### Search among crystals of four elements for a target mean nearest-neighbour distance

Runs with SevenNet-l3i5 in SevenNet are used to find a crystal with a mean nearest-neighbour distance of 2.671 Å, within 0.030 Å. There are 16 crystals of four elements to choose from, and they are calculated one at a time.

For every candidate, the mean atomic mass is already known. It is given in the table below.

| candidate | structure | mean atomic mass (u) |
|---|---|---|
| ZrHfS3O | Amm2 | 63.6 |
| Ba2ScSbO6 | P4/mmm | 53.7 |
| HfNbW2N4 | P3m1 | 86.9 |
| CaHf2PbO6 | Pmm2 | 70.0 |
| NbW4MoC6 | Cm | 83.0 |
| TiNbSi2Ge2 | C2 | 57.0 |
| CoNiCu4Sn2 | Amm2 | 76.2 |
| Mg3CdCo2Te6 | Pm | 89.1 |
| Sr3ZrTi2O9 | P-3m1 | 39.6 |
| Si2SnCO8 | C2 | 26.2 |
| KAg2AsO4 | I-42m | 49.2 |
| BaZr2PbO6 | Cm | 62.3 |
| LaAl2BiO6 | I-42m | 49.8 |
| Mn2Ni3Pd3N2 | P4mm | 63.3 |
| LuScBi2O6 | P3m1 | 73.4 |
| Na3CaLaSe4 | P-43m | 62.6 |

Within crystals of four elements, the mean nearest-neighbour distance is mostly larger where the mean atomic mass is higher. This rule from earlier results directs the search. The search starts with TiNbSi2Ge2. The result is 2.607 Å. The value is below the target. The next candidate should have a higher mean atomic mass. BaZr2PbO6 has 62.3 u, and it gives 2.185 Å. The result for BaZr2PbO6 departs from the expected trend. The mean atomic mass does not account for everything. Further candidates follow. Since the value is too low, the search moves to a higher mean atomic mass. The next candidate is Mg3CdCo2Te6, with 89.1 u. It gives 2.666 Å. This is within the tolerance. This crystal is the one sought.